Screening crystals with the rutile structure by density of states near the Fermi level

The question is which of 9 crystals with the rutile structure reaches a density of states near the Fermi level of 0.47 states/eV per atom, within 0.01 states/eV per atom. I compute the candidates one by one with PBE in CP2K 2026.2. The geometries used here had been relaxed with PBEsol in advance.

For all candidates, the mean atomic mass is known in advance:

```
candidate,mean atomic mass (u)
RuO2,44
TaO2,71
RhO2,45
OsO2,74
Hf2N,124
Ti2N,37
OsSe2,116
OsS2,85
NbS2,52
```

Among crystals with the rutile structure, those with a higher mean atomic mass have mostly shown a lower density of states near the Fermi level in earlier results. I relied on this when selecting candidates.

1. I start with RuO2, whose density of states near the Fermi level comes out at 0.56 states/eV per atom.
2. The result is too high. I move to a higher mean atomic mass and try OsO2 (74 u), which gives 0.47 states/eV per atom.

It matches the target of 0.47 states/eV per atom, so the search ends with this crystal.